At what share of Ni replaced by Al does the lattice parameter a of Ni (fcc) come to 3.964 Å, within 0.040 Å? Calculations with PBE in CP2K provide the answer. I could run the calculations only at the following settings: 0, 25, 75 and 100 %.

My first calculation was made at 75 % and gave 3.841 Å. Too low a value and no indication of direction led to a second run, at 100 %, which yielded 4.036 Å. The search ended without a match. The target of 3.964 Å falls between the results for the neighbouring settings 75 % and 100 %, but both lie outside the tolerance. I report 100 % as the closest, at 4.036 Å, and linear interpolation places the target near 91 %.